Screening of films with (11-20) faces for a target electron affinity

This section describes a search among 13 films with (11-20) faces for an electron affinity of 4.018 eV (tolerance 0.040 eV). Candidates were calculated sequentially with PBEsol in VASP. Earlier calculations provide the band gap for every candidate. These values are collected in the following table.

```json
[
  {"candidate": "MgZnO2(11-20)", "crystal structure": "R-3m", "film": "9.0 Å", "band gap (eV)": 1.1},
  {"candidate": "AlInSbP(11-20)", "crystal structure": "P3m1", "film": "4.2 Å", "band gap (eV)": 1.7},
  {"candidate": "CaPbTe2(11-20)", "crystal structure": "R-3m", "film": "6.8 Å", "band gap (eV)": 0.4},
  {"candidate": "VInC2(11-20)", "crystal structure": "R3m", "film": "8.5 Å", "band gap (eV)": 0.2},
  {"candidate": "Be2CdHgS4(11-20)", "crystal structure": "P3m1", "film": "9.3 Å", "band gap (eV)": 1.6},
  {"candidate": "GeS(11-20)", "crystal structure": "R3m", "film": "16.9 Å", "band gap (eV)": 0.6},
  {"candidate": "Ga3SbAsP(11-20)", "crystal structure": "P3m1", "film": "6.1 Å", "band gap (eV)": 0.2},
  {"candidate": "K4PdPt(11-20)", "crystal structure": "R-3m", "film": "10.7 Å", "band gap (eV)": 0.9},
  {"candidate": "CdPb3S4(11-20)", "crystal structure": "R-3m", "film": "8.2 Å", "band gap (eV)": 1.5},
  {"candidate": "Mg3Te2S(11-20)", "crystal structure": "P3m1", "film": "8.7 Å", "band gap (eV)": 2.4},
  {"candidate": "ScAlP2(11-20)", "crystal structure": "P3m1", "film": "6.0 Å", "band gap (eV)": 1.1},
  {"candidate": "Ga3AlAs4(11-20)", "crystal structure": "R3m", "film": "8.0 Å", "band gap (eV)": 0.9},
  {"candidate": "Ga2AsP(11-20)", "crystal structure": "R3m", "film": "9.8 Å", "band gap (eV)": 0.7}
]
```

Earlier results for films with (11-20) faces show that those with a larger band gap mostly have a smaller electron affinity, and this trend was used to guide the choice of candidates.

1. Starting with CdPb3S4(11-20), the calculated electron affinity is 3.388 eV.
2. The value lies below the target. The next candidate, K4PdPt(11-20), has a smaller band gap of 0.9 eV and yields 2.071 eV.
3. The calculation for K4PdPt(11-20) runs counter to the rule of thumb, indicating that factors other than the band gap also play a role. As the result falls short of the target, we turned to VInC2(11-20), whose band gap is smaller (0.2 eV). The calculated value is 3.987 eV.

This crystal is therefore the one sought, and the search ends here.